Mean nearest-neighbour distance of crystals that contain oxygen: screening for a target value

Task: among 14 crystals that contain oxygen, find one with a mean nearest-neighbour distance of 2.2582 Å ± 0.0200 Å. Candidates are calculated one by one with PET-OMat-S in UPET. For every candidate the mean atomic mass is known beforehand. It is given below.

| candidate | structure | mean atomic mass (u) |
|---|---|---|
| Ba3SrMn4O12 | P-3m1 | 46 |
| GaSbO4 | C2/m | 43 |
| Sr2MnWO6 | Fm-3m | 51 |
| Y2HfO5 | Cmcm | 55 |
| V2WO8 | Cmm2 | 38 |
| Sc2TaNbO8 | P2 | 41 |
| RbGaO2 | Fd-3m | 47 |
| MnSiO4 | Cmmm | 25 |
| AlCo2O4 | spinel | 30 |
| HfSnO4 | Cm | 60 |
| Al2CO | Ima2 | 20 |
| SrBiSbO6 | P312 | 57 |
| InHgO2 | R-3m | 87 |
| NiO | R-3m | 37 |

The selection was guided by earlier results for crystals that contain oxygen, according to which those with a higher mean atomic mass mostly have a larger mean nearest-neighbour distance.

The first candidate is MnSiO4. Its mean nearest-neighbour distance comes out as 1.8197 Å. The value falls short of the target. A higher mean atomic mass is chosen, that of InHgO2 (87 u), giving 2.2500 Å. The crystal sought is therefore this one. No further candidates were examined.